Finding the biaxial strain in the (0001) plane at which the volume per atom of BaPbF6 (R-3m) is 15.761 Å³, within 0.030 Å³, took several PET-MAD-S 1.6 calculations in UPET, which I describe below. Runs are possible only at -0.8, 0, +0.8 and +1.6 %, so that is the set of settings to choose from.

The first run, at 0 %, gave 15.943 Å³.

The value so far was too high, and since stretching a crystal usually gives it more volume, the next setting had to lie on the side that corrects this. I chose -0.8 %, which gave 15.752 Å³.

Since this lies within the tolerance, the search was complete after two runs.

An interpolation between the runs puts exactly 15.761 Å³ at around -0.762 %.